Which of the crystals that contain tin reaches the wanted electronic permittivity

This workflow searches 14 crystals that contain tin for one whose electronic permittivity equals 6.19 to within 0.10, calculating candidates one after another with PBE in VASP 6.6.1. For each candidate, the band gap is known from previous calculations. The values are as follows.

```
candidate,structure,band gap (eV)
Ti2SnPbO6,R-3,2.02
TiSn3O8,Immm,1.68
ZrSnO4,Cmmm,2.01
Hf2TiSnO8,P-42m,3.17
TiPtSn,half-Heusler,0.78
SrSnB2O6,R-3,3.59
HfTiSn2O6,Pmm2,1.59
CeSnO4,I4_1/amd,1.53
GeSnO4,I-4,2.70
Sr2ZrSnO6,P4/mbm,2.70
HfSnO4,Cmmm,2.15
HfSi2SnO8,Pmmm,1.73
SnSiO4,P-42_1m,1.73
Ba4TiSn3O12,Im-3m,1.92
```

Among crystals that contain tin, earlier results show that those with a larger band gap mostly have a lower electronic permittivity. This guides the choice of the next candidate.

The first calculation, for HfSi2SnO8, yields 4.29.

This is too low, so the next candidate should have a smaller band gap. The choice is CeSnO4, whose band gap is 1.53 eV, and it gives 6.23.

This crystal satisfies the target within the tolerance, which ends the search after two runs.